Which of 12 crystals of three elements has a Debye temperature of 240 K, within 20 K? The Debye temperature is calculated for one candidate at a time, with PBEsol in the unnamed plane-wave code. Earlier calculations provide the mean nearest-neighbour distance of every candidate. The values are shown below.

| candidate | mean nearest-neighbour distance (Å) |
|---|---|
| RuWSi (half-Heusler) | 2.50 |
| CuAgSn2 (P-3m1) | 2.67 |
| ZrPd7As2 (I4/mmm) | 2.57 |
| YAl4N5 (C2/m) | 2.01 |
| HfTa2C3 (P-3m1) | 2.24 |
| GaCuTe2 (I4_1/amd) | 2.71 |
| Cd2TeSe (P3m1) | 2.68 |
| Ga6P5N (P31m) | 2.18 |
| TaAlN2 (P3m1) | 1.94 |
| InAuPd2 (P-3m1) | 2.74 |
| Si7Ge4C (Cm) | 2.23 |
| AlIr2W (P4/mmm) | 2.63 |

For crystals of three elements, earlier results indicate that the Debye temperature mostly falls as the mean nearest-neighbour distance rises. Candidates were therefore chosen on this basis.

1. First, Cd2TeSe is calculated, giving a Debye temperature of 166 K.
2. Since the value is too low, a candidate with a smaller mean nearest-neighbour distance is chosen. ZrPd7As2 (2.57 Å) gives 282 K.
3. A straight line through the last two results puts the target at a mean nearest-neighbour distance of about 2.61 Å. Of the remaining candidates, AlIr2W comes closest with 2.63 Å, and it gives 432 K.
4. Against expectation, AlIr2W gives a value further from the target. The mean nearest-neighbour distance thus does not account for everything, and further candidates are calculated. Since the value is too high, a candidate with a larger mean nearest-neighbour distance is chosen. CuAgSn2 (2.67 Å) gives 232 K.

The target 240 K is thereby met, so this crystal was taken as the one looked for.